The aim is to find which of 11 crystals of three elements has a formation energy of −1.137 eV/atom, within 0.100 eV/atom. The formation energy is calculated with LDA in VASP, one candidate at a time. From earlier calculations, the candidates have the following mean nearest-neighbour distances.

```
candidate  structure  mean nearest-neighbour distance (Å)
LaPtSi        I4_1md                               2.6547
NbVO4         Pmn2_1                               1.9270
Co3PtSi4          R3                               2.3274
Ni2CuSn      Heusler                               2.5299
VWGe2           Pmm2                               2.5391
Na2GeO3       Cmc2_1                               1.9078
ScInN2          R-3m                               2.2455
LaYO3           C2/m                               2.2613
RbLiO       P6_3/mmc                               2.2802
WSO6          P6/mmm                               1.7498
InPtPb          Imma                               2.7842
```

Among crystals of three elements, a larger mean nearest-neighbour distance has mostly gone with a higher formation energy in earlier results. The search uses this as a guide.

The formation energy of InPtPb, the first candidate, comes out as −0.243 eV/atom.

To lower the result, VWGe2 is chosen for its smaller mean nearest-neighbour distance of 2.5391 Å. It gives −0.032 eV/atom.

Against the rule of thumb, VWGe2 moved the result away from the target. The mean nearest-neighbour distance is not all that counts, and the search goes on. Since the value exceeds the target, ScInN2 follows, with a smaller mean nearest-neighbour distance (2.2455 Å) and a result of −1.138 eV/atom.

This lies within tolerance, so this crystal is the one sought.